Matching a set maximum zone-centre phonon frequency without LO shift within crystals that contain barium

Among 13 crystals that contain barium, the search looks for a maximum zone-centre phonon frequency without LO shift of 168 cm⁻¹, within 20 cm⁻¹. Each candidate receives its own calculation with PBEsol in GPAW.

The table below lists the mean nearest-neighbour distance for each candidate, taken from earlier calculations.

| candidate | mean nearest-neighbour distance (Å) |
|---|---|
| KBaI2Br (P4/mmm) | 3.47 |
| BaSrF4 (R-3m) | 2.53 |
| BaMgGe (half-Heusler) | 3.14 |
| BaSrHf2O6 (R3m) | 2.24 |
| BaTe (rock salt) | 3.48 |
| BaBeS2 (P3m1) | 2.33 |
| Ba2ZnN2 (I4/mmm) | 2.14 |
| Ba2TaAsO6 (Pmm2) | 2.11 |
| BaMg4 (I4/mmm) | 3.16 |
| Ba2SnPbO6 (Fm-3m) | 2.25 |
| BaIn (CsCl type) | 3.62 |
| BaRuO3 (cubic perovskite) | 2.15 |
| Ba3PbS4 (Pm-3m) | 3.13 |

For crystals that contain barium, earlier results link a larger mean nearest-neighbour distance to a lower maximum zone-centre phonon frequency without LO shift in most cases. The choice of the next candidate follows this trend.

Starting with BaRuO3, the search obtains 490 cm⁻¹. Since the value lies above the target, the search picks BaMgGe, whose mean nearest-neighbour distance of 3.14 Å is larger. It gives 177 cm⁻¹. The search ends here, after two runs, with this crystal as the answer.